# Picking out one of the crystals that contain nitrogen by its band gap

Using GPAW with rSCAN, I went through 11 crystals that contain nitrogen one at a time to find one with a band gap of 2.54 eV, within 0.10 eV. The geometries used here were relaxed with PBE first. For reference, the mean atomic mass of each candidate, known beforehand:

```
candidate	structure	mean atomic mass (u)
WN	rock salt	99
ScN	P6_3/mmc	29
AlBN2	R3m	16
InN	wurtzite	64
Al3InN4	Pm	31
NbN	WC type	53
Si3N4	Fd-3m	20
YGaN2	P3m1	47
RuW3N4	P3m1	89
AlGa5N6	Cm	38
AlGaAsN	P3m1	46
```

Past results on crystals that contain nitrogen point one way. A higher mean atomic mass usually comes with a smaller band gap, and that helps decide what to try.

I started with RuW3N4, which gives a band gap of 0.00 eV.

The result is below the target, so the next candidate should have a lower mean atomic mass. YGaN2 has 47 u and comes out at 1.18 eV.

Too low. Going to a lower mean atomic mass, I picked Si3N4 (20 u), which gives 3.92 eV.

A straight line through the last two results puts the target at a mean atomic mass of about 34 u. Among the remaining candidates, Al3InN4 comes nearest, at 31 u. It gives 2.48 eV.

That is the one. Finished after four runs.